Using PBEsol in Quantum ESPRESSO, the pressure is varied until the density of CsPbBr3 (cubic perovskite) lies within 0.04 g/cm³ of 4.76 g/cm³. Only the settings 0, 1.5, 3 and 4.5 GPa were available for the runs.

With the setting at 1.5 GPa, the first result is 5.08 g/cm³. The value so far is too high. Since pressure raises the density, the next setting is 0 GPa, which gives 4.78 g/cm³. With this value inside the tolerance, the search stops after two runs.